This record addresses the following question: at which strain along [100] under uniaxial stress does the volume per atom of B3AsP2 (I-4m2) reach 12.13 Å³, within 0.01 Å³? The answer is determined by calculations with r2SCAN+D3(BJ) in GPAW 26.7.0. Calculations are available only at the following settings: -1, -0.5, 0, +0.5 and +1 %.

Starting at 0 %, the value obtained is 12.17 Å³. As stretching a crystal usually gives it more volume, and the value obtained so far was too high, the search continued with -1 %. The result was 12.08 Å³. A straight line through the last two runs reaches the target at about -0.44 %. The nearest available setting is -0.5 %, which gives 12.13 Å³. The result is close enough to 12.13 Å³, so no further runs are needed. The search took three runs.